## Adjustment of strain along [0001] under uniaxial stress to meet a density specification for Ti2CN (P3m1)

Question: at which strain along [0001] under uniaxial stress does the density of Ti2CN (P3m1) reach 5.038 g/cm³, within 0.007 g/cm³? Calculations with PET-OMat-S in UPET 0.3.1 are used to answer it. Runs are available only at -2.4, -1.2, 0, +1.2 and +2.4 %.

Starting at 0 % yields 5.100 g/cm³.

At this stage the value is too high. Given that stretching a crystal usually lowers its density, +2.4 % is the setting to try. It returns 5.034 g/cm³.

The result meets the target (5.038 g/cm³) within tolerance. Search complete.

An exact value of 5.038 g/cm³ would correspond to roughly +2.25 %, interpolated between runs.